Among 9 crystals of space group Amm2, one with a minimum direct gap of 0.662 eV within 0.090 eV is searched for. Each candidate is calculated in turn with PBEsol using GPAW 26.7.0. For each candidate, the formation energy from previous calculations is shown in the table below.

```
candidate  formation energy (eV/atom)
Al8Sb6AsP                       -0.19
Al4As3P                         -0.46
TaPb2AsO6                       -1.71
Hf3TiO8                         -3.36
PbTiO3                          -2.36
Sr3MgHF7                        -3.33
KYHf2Se6                        -1.25
TaPb2PO6                        -1.78
ZrTeO5                          -1.89
```

The choice is guided by a trend seen in earlier results for crystals of space group Amm2: as the formation energy rises, the minimum direct gap mostly falls.

1. The search starts with Sr3MgHF7, for which 4.397 eV is obtained.
2. This is too high, so a crystal with a higher formation energy is taken next: Al8Sb6AsP, with -0.19 eV/atom. It gives 0.676 eV.

With two runs made in total, this crystal is identified as the one sought.